Here is a search problem. Which of these 13 crystals of space group P-3m1 that contain tellurium has a maximum atomic spin moment of 3.419 μB to within 0.050 μB? We answer it with GPAW 26.7.0 at the PBEsol level, one candidate after another.

For each candidate, the mean nearest-neighbour distance is known from earlier calculations and is shown in the table.

```
candidate  mean nearest-neighbour distance (Å)
MnFeTe2                                  2.614
CrFeTe2                                  2.623
Mn3CrTe4                                 2.754
MnCdTe2                                  2.884
CrCoTe2                                  2.662
CrNiTe2                                  2.657
Mn2ZnTe3                                 2.782
CrPtTe4                                  2.681
MnNiTe2                                  2.661
LiTiTe2                                  2.799
CaMn2Te3                                 2.893
MnCrTe2                                  2.756
MnZnTe2                                  2.819
```

Among crystals of space group P-3m1 that contain tellurium, a larger mean nearest-neighbour distance has mostly gone with a larger maximum atomic spin moment in earlier results, which tells us where to look. The first candidate is MnNiTe2. Its maximum atomic spin moment comes out as 3.204 μB. Being below the target, the result points to a larger mean nearest-neighbour distance. For CrPtTe4 (mean nearest-neighbour distance 2.681 Å), the calculation gave 2.713 μB. So CrPtTe4 did not behave as the rule of thumb predicts. The mean nearest-neighbour distance does not tell the whole story, but we continue the search. Since the result is too low, Mn3CrTe4 comes next. Its mean nearest-neighbour distance of 2.754 Å is larger. The calculation gives 3.384 μB. So this crystal is the one we were looking for.